Goal: find the pressure at which the lattice parameter a of InCuSe2 (I-42d) reaches 5.8230 Å, within 0.0030 Å. Calculations with SevenNet-l3i5 in SevenNet are used to answer this. Of all possible settings, only 0, 0.5, 1 and 2 GPa can be used in a run.

At 2 GPa, the first calculation returns 5.7925 Å. Current result is too low, and pressure usually shortens the lattice parameters. That points to 0.5 GPa, which comes out at 5.8412 Å.

From the last two runs, a linear estimate gives roughly 1.06 GPa. The closest setting that can be run is 1 GPa, and it yields 5.8243 Å. That is within tolerance, so the search stops here.